# Finding the biaxial strain in the (001) plane at which TiN (rock salt) reaches a target in-plane stress

The question addressed here is the biaxial strain in the (001) plane needed for the in-plane stress of TiN (rock salt) to reach -14.47 GPa within 1.00 GPa. It is answered by PBE calculations run in Quantum ESPRESSO. Calculations are available only at -2, -1, +1 and +2 %.

The first run, at +1 %, gives 6.31 GPa. It is known that more stretching needs more tensile stress. Given a result that is too high, the search continued with -1 %, which gave -7.10 GPa. A linear estimate from the last two runs places the target near -2.1 %. The closest setting that can be used is -2 %, and it yields -15.05 GPa. The result is close enough to -14.47 GPa to lie within the tolerance, so the search stops here.

Every run mentioned above appears in the following table, ordered as the runs were carried out.

```
strain (%)  in-plane stress (GPa)
1                            6.31
-1                          -7.10
-2                         -15.05
```